This search looks for the biaxial strain in the (010) plane at which Si2N2O (Cmc2_1) has a minimum direct gap of 5.12 eV, within 0.03 eV. Each run uses PBEsol in the unnamed code. Runs are available only at -3, -2, -1 and 0 %.

Starting at -3 %, the calculation gives 5.44 eV.

The starting setting was the most extreme one available. Its value exceeded the target. Settings on the far side do not exist, so the search moved the other way. With -2 %, the value is 5.28 eV.

A straight line through the last two results meets the target near -1.0 %. The run at -1 % gives 5.11 eV.

The target is met at -1 %, with 5.11 eV.

Below is a table of all runs from this description, listed in order of execution.

```
strain (%),minimum direct gap (eV)
-3,5.44
-2,5.28
-1,5.11
```